Suppose we need the density of PdTe2 (CdI2 type) to be 8.0 g/cm³, to within 0.1 g/cm³. At which pressure does that happen? Calculations with rVV10 in VASP 6.6.1 can tell us. In this tutorial, the only settings we can run are 0, 1.5, 3 and 6 GPa.

As a first run, we take 0 GPa. This gives 7.6 g/cm³.

So far the value is too low. Since pressure raises the density, the next setting should lie on the side this points to, so we try 1.5 GPa. It gives 7.8 g/cm³.

From the last two runs, a linear estimate puts the target at roughly 3.0 GPa. We take 3 GPa, the nearest available setting, and obtain 8.0 g/cm³.

This result is close enough to the target of 8.0 g/cm³, and the search stops here after three runs.